Calculations with PBE in VASP are used to answer one question: at which biaxial strain in the (0001) plane does LaLuO3 (P3m1) reach a volume per atom of 14.56 Å³, within 0.02 Å³? Not every setting can be computed. The runs are limited to -2.4, -1.6, -0.8 and 0 %.

The first run, at 0 %, gives 14.71 Å³. Here the result is too high. Since stretching a crystal usually gives it more volume, we can tell where to look rather than guess. The next run uses −1.6 %, and it yields 14.49 Å³. Drawing a straight line through the last two results, we expect the target near −1.09 %. We run at −0.8 %, the closest setting available, and obtain 14.61 Å³. The search ends without a match. The results for −1.6 % and −0.8 % bracket 14.56 Å³, yet neither falls within the tolerance. We keep −0.8 % as the closest, at 14.61 Å³. A linear estimate places the target near −1.13 %.